The aim was a surface energy of 0.601 J/m² for Mg3P2 (Pn-3m), within 0.006 J/m², by adjusting the thickness of a film with (111) faces. All runs were r2SCAN calculations in VASP. The calculations can only be run at 3.5, 6.9, 10.4 and 13.8 Å.

A first calculation at 6.9 Å came out at 0.493 J/m².

That is below the target. To see which way the value moves, a second run was needed, and at 3.5 Å it gave 0.599 J/m².

That falls within the tolerance, so no further runs were needed.